At which biaxial strain in its plane does MoTeSe (single layer) have a mean nearest-neighbour distance of 2.626 Å, within 0.001 Å? This is determined with PBE calculations in VASP 6.6.1. Runs are possible only at 0, +0.5, +1 and +1.5 %.

The first run, at +1 %, gives 2.622 Å.

Stretching a crystal usually moves its atoms apart. As the value is too low, +1.5 % is the next setting to try. It gives 2.625 Å. The result lies within the tolerance, and no further runs are needed.